# Search over pressure for a target lattice parameter a in Ba2TaBiO6 (R-3)

This search looks for the pressure that brings the lattice parameter a of Ba2TaBiO6 (R-3) to 5.99 Å within 0.01 Å. All runs use r2SCAN in the unnamed code. Only the settings 0, 5, 10, 15 and 20 GPa were available for the runs.

The first run, at 0 GPa, gives 6.09 Å. It is known that pressure usually shortens the lattice parameters. With the current value too high, this points to 10 GPa, and the result there is 5.99 Å. With this value inside the tolerance, the search stops after two runs.